## Tuning Mg2ZnCd4HgTe8 (Imm2) to a set minimum direct gap through the biaxial strain in the (001) plane

For Mg2ZnCd4HgTe8 (Imm2), the biaxial strain in the (001) plane is changed until the minimum direct gap comes to 0.543 eV, within 0.007 eV. Method: PBE. Program: VASP. Runs are available only at -1, 0, +1 and +2 %.

At 0 %, the first run gives 0.610 eV. The value is above the target. With one run the direction is not known, so the second run is at +1 %. Result: 0.542 eV. This is within the tolerance. The search ends.